This entry tracks the search for the pressure that brings the mean nearest-neighbour distance of Ga7Te10 (R32) to 2.5652 Å, within 0.0040 Å, using PET-MAD-S 1.6 calculations in UPET. We only have calculations at 0, 2, 4, 6 and 8 GPa, so those are the settings to choose from.

Starting at 0 GPa, we get 2.6053 Å.

So far the result is too high. We know that pressure usually brings the atoms closer together, so the search moves to 2 GPa. That run gives 2.5823 Å.

A straight line through the last two runs reaches the target at about 3.5 GPa. The nearest available setting is 4 GPa, which gives 2.5632 Å.

That result is within the tolerance, which ends the search.

Here are all the runs described above, in the order they were made.

```
pressure (GPa)  mean nearest-neighbour distance (Å)
0                                            2.6053
2                                            2.5823
4                                            2.5632
```